# Control of lattice parameter c in Zr3TiO8 (P-4m2) by pressure

At which pressure does the lattice parameter c of Zr3TiO8 (P-4m2) come to 10.249 Å, within 0.010 Å? This question is addressed by PBEsol calculations performed with VASP. The search is restricted to the discrete settings 0, 2.5, 5, 7.5 and 10 GPa.

Starting at 0 GPa, we obtain 10.320 Å. The present value is too high. Because pressure usually shortens the lattice parameters, the appropriate next setting is 2.5 GPa, and this yields 10.251 Å. The target is reproduced within the tolerance, and the search terminates at this point.